**Tuning the biaxial strain in the (001) plane to reach a chosen minimum direct gap for KMgF3 (cubic perovskite)**

Using G0W0@PBE in VASP, we searched for the biaxial strain in the (001) plane at which the minimum direct gap of KMgF3 (cubic perovskite) equalled 11.58 eV within 0.02 eV. The structures used here had first been relaxed with a different method, PBEsol. Calculations were limited to the settings 0, +0.8, +1.6 and +2.4 %.

A first run was made at +2.4 %. It gave 11.42 eV.

With the first run at the end of the available range and its result too low, every remaining candidate lay on one side. We took +0.8 % next and obtained 11.62 eV.

The target lay between the results at +0.8 % and +2.4 %, so the next run was made at +1.6 %, between the two. It gave 11.53 eV.

The settings +0.8 % and +1.6 % were neighbours, and the target of 11.58 eV lay between their results. Neither result fell within the tolerance, so the search ended without a match. The closer of the two was +0.8 %, with 11.62 eV. A straight line between the two results reached the target at about +1.16 %.